## How the strain along [0001] under uniaxial stress controls the transverse strain of Si5Ge3Sn2 (R3m)

We want to know the strain along [0001] under uniaxial stress for which the transverse strain of Si5Ge3Sn2 (R3m) comes to -0.258 % within 0.050 %. Calculations with PBEsol, carried out in Quantum ESPRESSO, will tell us. For this task, the runs have been set up at -2.4, -1.2, +1.2 and +2.4 % and at no other settings.

At -1.2 %, where we start, the calculation gives 0.242 %. Our current result is too high, and we know that a crystal that is stretched in one direction usually shrinks across it. This tells us which side of the range to search, and the next run, with +2.4 %, gives -0.437 %. If we draw a straight line through the two most recent results, it meets the target near +1.5 %. We therefore run at +1.2 %, the closest setting we can use, and get -0.227 %. This meets the target of -0.258 % within the tolerance, and the search is complete.

The runs discussed so far are summarised below, in the sequence in which they were performed.

<table>
<tr><th>strain (%)</th><th>transverse strain (%)</th></tr>
<tr><td>-1.2</td><td>0.242</td></tr>
<tr><td>2.4</td><td>-0.437</td></tr>
<tr><td>1.2</td><td>-0.227</td></tr>
</table>